The aim here is to find the uniaxial strain along x at which Be (hcp) has a volume per atom of 8.06 Å³, give or take 0.02 Å³, using calculations with PBEsol in the unnamed plane-wave code. Any answer has to come from a short list, since runs are available at -3, -2.5, -1.5, -1, -0.5, 0, +0.5, +1, +1.5, +2, +2.5 and +3 % and nowhere in between.

We begin at -1 %, which yields 7.76 Å³. So far the value is too low. Since stretching a crystal usually gives it more volume, the next setting to try is -0.5 %, which gives 7.80 Å³. The direction was right but the step too short, so the next run goes further, to 0 %, and yields 7.84 Å³.

The last step went the right way but not far enough, so the next run is at +1 %, further on. It gives 7.91 Å³. On a straight line through the last two points, the target falls at about +3.14 %. The closest setting we can use is +3 %, and it yields 8.07 Å³. The result is within the tolerance, so the search finishes after five runs.

The full sequence of calculations, as described above, is set out in the table below.

```
strain (%),volume per atom (Å³)
-1,7.76
-0.5,7.80
0,7.84
1,7.91
3,8.07
```